At which pressure does the lattice parameter a of SrMgSO (R3m) reach 3.63 Å, within 0.01 Å? This is answered here by calculations with PBE in VASP. For this question, results exist at 0, 4, 8, 12 and 16 GPa only.

Run one is made at 4 GPa. It gives 3.65 Å. The value so far is too high. Since pressure usually shortens the lattice parameters, the next setting to try is 8 GPa, which gives 3.59 Å. For this case no setting is good enough. The target of 3.63 Å lies between the results for 4 GPa and 8 GPa, neighbours in the list of settings, and both miss it by more than the tolerance. 4 GPa comes closest, at 3.65 Å, and a straight line through the two results meets the target at about 5.3 GPa.